## Searching among crystals of four elements for a prescribed maximum zone-centre phonon frequency without LO shift

The question here is which of 15 crystals of four elements has a maximum zone-centre phonon frequency without LO shift of 788.83 cm⁻¹, within 20.00 cm⁻¹. The maximum zone-centre phonon frequency without LO shift is calculated with PET-OMAD-S in UPET 0.3.1, for one candidate at a time.

Earlier calculations provide the mean nearest-neighbour distance for every candidate, as collected below.

```json
[
  {"candidate": "AlGaIn4P6 (Cm)", "mean nearest-neighbour distance (Å)": 2.4596},
  {"candidate": "ScCdSbS4 (I-4)", "mean nearest-neighbour distance (Å)": 2.4789},
  {"candidate": "VInCd2As4 (I-4)", "mean nearest-neighbour distance (Å)": 2.4578},
  {"candidate": "Ca4Li2PbBi (R-3m)", "mean nearest-neighbour distance (Å)": 3.2604},
  {"candidate": "TaNbW2O8 (Cmm2)", "mean nearest-neighbour distance (Å)": 1.9916},
  {"candidate": "CdSnPbS3 (I4mm)", "mean nearest-neighbour distance (Å)": 2.6488},
  {"candidate": "YGeSbS4 (I-4m2)", "mean nearest-neighbour distance (Å)": 2.7017},
  {"candidate": "Al5B2Sb2As5 (R3m)", "mean nearest-neighbour distance (Å)": 2.3473},
  {"candidate": "Sn4TeSeS2 (Cmmm)", "mean nearest-neighbour distance (Å)": 2.9420},
  {"candidate": "TaAl2BiO8 (P2)", "mean nearest-neighbour distance (Å)": 1.9107},
  {"candidate": "In3AgAs2Se2 (P-4m2)", "mean nearest-neighbour distance (Å)": 2.6183},
  {"candidate": "MgCd6Te6Se (Cm)", "mean nearest-neighbour distance (Å)": 2.7540},
  {"candidate": "In3B3Sb5As (P3m1)", "mean nearest-neighbour distance (Å)": 2.4741},
  {"candidate": "ZrHf3TiN5 (Imm2)", "mean nearest-neighbour distance (Å)": 2.2052},
  {"candidate": "HfTa2CN2 (P3m1)", "mean nearest-neighbour distance (Å)": 2.1994}
]
```

Earlier results for crystals of four elements show that those with a larger mean nearest-neighbour distance mostly have a lower maximum zone-centre phonon frequency without LO shift. This guides the choice among the candidates. Taking Ca4Li2PbBi as the first candidate, we obtain a maximum zone-centre phonon frequency without LO shift of 249.34 cm⁻¹. This is too low, so a crystal with a smaller mean nearest-neighbour distance comes next: Al5B2Sb2As5, whose mean nearest-neighbour distance is 2.3473 Å. It gives 597.23 cm⁻¹. The value is below the target, and the next candidate is therefore TaNbW2O8, whose mean nearest-neighbour distance of 1.9916 Å is smaller. Its result is 799.43 cm⁻¹. With this value inside the tolerance, the crystal in question has been found.